The longitudinal speed of sound of 14 crystals of space group Pm-3m is not yet known. One with 5.106 km/s, within 0.100 km/s, is wanted. They are calculated one at a time with PBEsol in VASP. For each candidate, the volume per atom is already known from earlier calculations. The values follow.

\begin{tabular}{lr}
\hline
candidate & volume per atom (Å³) \\
\hline
K3AgBr4 & 31.3 \\
Hf3NbC4 & 11.9 \\
Na8SeO3 & 16.9 \\
Na8Se3S & 25.0 \\
ZnSn3Te4 & 29.1 \\
TaO & 12.3 \\
BaPb3Te4 & 35.7 \\
Sr3CaO4 & 16.2 \\
La4PTe3 & 31.2 \\
Sr3PCl3 & 30.2 \\
Sc4BiSb3 & 24.9 \\
Ca4Se3S & 24.6 \\
Ca3GeAs & 32.1 \\
KNa3Br4 & 28.7 \\
\hline
\end{tabular}

For crystals of space group Pm-3m, earlier results link volume per atom and longitudinal speed of sound. A larger volume per atom usually comes with a lower longitudinal speed of sound. The next candidate is chosen on this basis.

Na8Se3S goes first and gives 4.387 km/s. Since this falls short of the target, the search moves to a smaller volume per atom. Na8SeO3 has 16.9 Å³ and gives 5.090 km/s. This is the crystal that was sought. The search ends.